### Search over biaxial strain in the (110) plane for a target volume per atom in V3Mn3Ga2N2 (P-4m2)

The target is a volume per atom of 11.814 Å³ ± 0.010 Å³ for V3Mn3Ga2N2 (P-4m2). The biaxial strain in the (110) plane is varied, and each setting is evaluated with MACE-MPA-0 in MACE. No settings other than -1.5, -1, -0.5 and 0 % are accessible in the calculations.

The first run, at 0 %, gave 11.959 Å³. As the result is too high and stretching a crystal usually gives it more volume, the search was moved accordingly. With -0.5 %, 11.884 Å³ was obtained. A linear estimate from the last two results places the target near -0.97 %. The closest available setting is -1 %, which gave 11.811 Å³. The target of 11.814 Å³ is thereby met within the tolerance, and the search was stopped.